Here's the question. We have 10 crystals of space group Amm2 that contain oxygen. Which one has a maximum zone-centre phonon frequency without LO shift of 753 cm⁻¹, within 9 cm⁻¹? We calculate the maximum zone-centre phonon frequency without LO shift with MACE-MPA-0+D3(BJ) in MACE, one candidate at a time. Earlier calculations gave the mean nearest-neighbour distance for every candidate. The table lists them.

```json
[
  {"candidate": "MgSiAs2O8", "mean nearest-neighbour distance (Å)": 1.738},
  {"candidate": "Sr2HfTiO6", "mean nearest-neighbour distance (Å)": 2.083},
  {"candidate": "TaSbO5", "mean nearest-neighbour distance (Å)": 1.940},
  {"candidate": "MgSiSb2O8", "mean nearest-neighbour distance (Å)": 1.846},
  {"candidate": "LaNbPb2O6", "mean nearest-neighbour distance (Å)": 2.088},
  {"candidate": "SrZr2PbO6", "mean nearest-neighbour distance (Å)": 2.170},
  {"candidate": "Ca2TaBiO6", "mean nearest-neighbour distance (Å)": 2.011},
  {"candidate": "KHf2TiO6", "mean nearest-neighbour distance (Å)": 2.073},
  {"candidate": "MgSiP2O8", "mean nearest-neighbour distance (Å)": 1.595},
  {"candidate": "Ba2TaBiO6", "mean nearest-neighbour distance (Å)": 2.158}
]
```

We look at earlier results for crystals of space group Amm2 that contain oxygen. Those with a larger mean nearest-neighbour distance mostly show a lower maximum zone-centre phonon frequency without LO shift. So we choose with that in mind.

For SrZr2PbO6, the maximum zone-centre phonon frequency without LO shift is 742 cm⁻¹. That's our starting point.

Too low. So next we want a smaller mean nearest-neighbour distance. That's Ba2TaBiO6, at 2.158 Å. It gives 753 cm⁻¹.

That is within the tolerance of the target. So we have found it, after two runs.